**Adjusting pressure to reach a target volume per atom in C (diamond)**

The aim is to find the pressure at which the volume per atom of C (diamond) reaches 5.584 Å³, within 0.008 Å³, using PET-MAD-S 1.6 calculations in UPET. The available settings are 0, 3, 6, 9 and 12 GPa, and runs at settings in between are not possible.

A first run at 0 GPa comes out at 5.623 Å³. Our value at this stage is too high, and pressure lowers the volume per atom. The next setting is therefore 6 GPa, with a result of 5.543 Å³. Next, 3 GPa is chosen as the setting nearest to 2.9 GPa, where a straight line through the last two runs meets the target. It gives 5.582 Å³. Being within the tolerance, this result concludes the search.